**Identifying a crystal with a specified minimum direct gap among crystals that contain sodium**

Which of 12 crystals that contain sodium has a minimum direct gap of 1.1 eV, within 0.1 eV? Candidates are calculated one at a time with r2SCAN in the unnamed plane-wave code. All structures used here had previously been relaxed with PBE.

The table lists the mean atomic mass of the candidates, which is already available.

```
candidate      structure  mean atomic mass (u)
NaLaTi4Pb2O12      P-42m                  48.0
NaCaAsO4            Pnma                  28.9
Na2AgBi3S6          C2/m                  81.1
NaCdAsO4            Pnma                  39.2
Na6BiSb            P-6m2                  58.6
Na5LiS6             Amm2                  26.2
K2NaAlAs2           Ibam                  46.3
Na6MgO4           P6_3mc                  20.6
Na3ScCl6          P2_1/c                  32.7
NaCa2LaTi4O12      P-42m                  31.3
NaNbO3               R-3                  32.8
Na3LiFe4Se8           P1                  58.2
```

For crystals that contain sodium, earlier results indicate that the minimum direct gap is mostly smaller when the mean atomic mass is higher. This rule guided the next choice.

1. The first candidate is Na3ScCl6, with a minimum direct gap of 4.5 eV.
2. The value is above the target, and Na6BiSb, with a higher mean atomic mass of 58.6 u, is tried next. It gives 0.5 eV.
3. A straight line through the last two results puts the target at a mean atomic mass of about 54.7 u. Of the candidates left, Na3LiFe4Se8 comes nearest, with 58.2 u, and it gives 1.1 eV.

This crystal is therefore the one that was looked for.